It is to be determined at which share of P replaced by Sb a density of 2.38 g/cm³ ± 0.10 g/cm³ is obtained for AlBPN (P-6m2). PBE+D3(BJ) calculations are run in Quantum ESPRESSO for this. Runs may be carried out at 0, 33.3, 66.7 and 100 %, and at no other settings.

A first run at 66.7 % gives 3.88 g/cm³. The result is too high, and the direction cannot be told from a single run. At 0 %, 2.44 g/cm³ is then found. The result lies close enough to the target, and no further runs are needed. In total, two runs were made.